## Finding a crystal with a given maximum zone-centre phonon frequency without LO shift among crystals of space group P4/mmm

The question was which of 14 crystals of space group P4/mmm had a maximum zone-centre phonon frequency without LO shift of 228.15 cm⁻¹, within 20.00 cm⁻¹. We calculated the maximum zone-centre phonon frequency without LO shift one candidate at a time, with PBE in CP2K 2026.2.

From earlier calculations we already had the volume per atom of each candidate, listed below.

```
candidate,volume per atom (Å³)
K2ZrWO6,13.5
TaGa,16.6
PdRh,14.8
TaNbRu2,16.2
ZrAl,19.3
SnPbSeS,28.0
Ca2CuBiO4,15.0
HfSnPb2O6,14.2
ZnCdO2,12.2
Ti2CN,9.9
ScBN2,9.4
Al2RhIr,13.6
Y2InPdSi4,18.9
CoRuSi2,11.8
```

Earlier work on crystals of space group P4/mmm had shown that a larger volume per atom mostly meant a lower maximum zone-centre phonon frequency without LO shift, so we chose accordingly.

1. Our first calculation was for ZnCdO2 and gave a maximum zone-centre phonon frequency without LO shift of 451.78 cm⁻¹.
2. It was too high, so we went for a crystal with a larger volume per atom. That was TaGa, at 16.6 Å³, and it came out at 226.04 cm⁻¹.

That result met the target, and we were done after two runs.